At which share of Cl replaced by Br does the transverse speed of sound of RbCl (rock salt) reach 1.511 km/s, within 0.010 km/s? Calculations with PBEsol in Quantum ESPRESSO answer this. The settings available for runs are 0, 25, 50, 75 and 100 %, and no others.

The search begins with a run at 25 %, which gives 1.625 km/s. The value is too high. With one point the direction is unclear. At 0 %, the second run gives 1.710 km/s.

A straight line through the last two runs reaches the target at about 59 %. The nearest available setting is 50 %. It gives 1.549 km/s. The direction was right, the step too short. So we continue to 75 %. The result is 1.484 km/s. No setting meets the target. The results for the neighbours 50 % and 75 % bracket 1.511 km/s, but both miss the tolerance. The nearest is 75 %, at 1.484 km/s. Linear interpolation puts the target near 65 %.